Calculations with HSE06@PBE in GPAW 26.7.0, done one candidate at a time, were used to find which of 14 crystals of space group Cm has a minimum direct gap of 1.07 eV, within 0.09 eV. The structures had been relaxed with PBE beforehand.

Candidates with their known mean atomic mass:

| candidate | mean atomic mass (u) |
|---|---|
| Rb4P3Br3 | 67.45 |
| TaNbS5 | 62.02 |
| HfSi2GeO8 | 36.27 |
| YGa3N4 | 44.26 |
| YGa2InN4 | 49.90 |
| Ge2SnTe3 | 107.80 |
| Zn2CdHgTe4 | 119.27 |
| Ga5InAs5P | 72.42 |
| Ge3TeSeS | 76.09 |
| Al2Ga2InAs5 | 68.28 |
| AlGa5P6 | 46.79 |
| ZnCd3Te2Se2 | 101.97 |
| Hf2Pt2SeS7 | 87.54 |
| ZnCdHg2S4 | 88.40 |

Earlier results for crystals of space group Cm show that those with a higher mean atomic mass mostly have a smaller minimum direct gap. That guides the choice here. First candidate: Rb4P3Br3, with a minimum direct gap of 2.77 eV. Above target, so the next candidate has a higher mean atomic mass: ZnCd3Te2Se2 at 101.97 u. It gives 1.10 eV. This crystal meets the target within the tolerance. Total: two runs.